**Target density among crystals with the zinc-blende structure**

Target: a density of 2.681 g/cm³ ± 0.100 g/cm³, sought among 10 crystals with the zinc-blende structure. Each candidate is a separate MACE-MPA-0 calculation in MACE.

Each candidate's mean atomic mass, known in advance, is as follows.

```json
[
  {"candidate": "InAs", "mean atomic mass (u)": 95},
  {"candidate": "TaAs", "mean atomic mass (u)": 128},
  {"candidate": "HgSe", "mean atomic mass (u)": 140},
  {"candidate": "InSb", "mean atomic mass (u)": 118},
  {"candidate": "RbO", "mean atomic mass (u)": 51},
  {"candidate": "GaBi", "mean atomic mass (u)": 139},
  {"candidate": "InBi", "mean atomic mass (u)": 162},
  {"candidate": "InN", "mean atomic mass (u)": 64},
  {"candidate": "InP", "mean atomic mass (u)": 73},
  {"candidate": "ZrC", "mean atomic mass (u)": 52}
]
```

For crystals with the zinc-blende structure, earlier results link a higher mean atomic mass to a higher density in most cases, so candidates were chosen with this in mind.

First candidate: TaAs, 8.650 g/cm³. With the result too high, the next choice is RbO, which has a lower mean atomic mass (51 u). The calculation gives 2.685 g/cm³. The search ends with this crystal, whose result is within the tolerance.